### On the pressure required for a given density of HfWO5 (Pmma)

This problem asks for the pressure that brings the density of HfWO5 (Pmma) to 8.393 g/cm³, within 0.020 g/cm³. Each run is a PBEsol calculation in VASP. Only the settings 0, 2.5, 5 and 10 GPa are available for the runs.

The search begins at 5 GPa, where the result is 8.598 g/cm³. With the value too high, the choice of the next setting follows from physics: pressure raises the density. The run at 2.5 GPa gives 8.503 g/cm³. Drawing a straight line through the last two points puts the target near -0.4 GPa. The next run is therefore made at 0 GPa, the nearest available setting, and gives 8.402 g/cm³. The target is thus met within the tolerance, and the search concludes after three runs.

For reference, all runs are collected in the following table in the sequence in which they were made.

```json
[
  {"pressure (GPa)": 5, "density (g/cm³)": 8.598},
  {"pressure (GPa)": 2.5, "density (g/cm³)": 8.503},
  {"pressure (GPa)": 0, "density (g/cm³)": 8.402}
]
```